## Setting pressure so that ZrSnS4 (P2/m) has the wanted lattice parameter a

Question: at which pressure does the lattice parameter a of ZrSnS4 (P2/m) reach 5.708 Å, within 0.009 Å? Answered with PBE+D3(BJ) calculations in GPAW 26.7.0. Runs are limited to 0, 0.5, 1, 1.5 and 2 GPa.

Initial setting 2 GPa gives 5.527 Å. So far the result is too low. Because pressure usually shortens the lattice parameters, the search moves to 1 GPa. The result there is 5.607 Å. From a linear estimate, the target lies at about -0.26 GPa. Running the nearest setting, 0 GPa: 5.714 Å. That is near enough to 5.708 Å, so the search ends after three runs.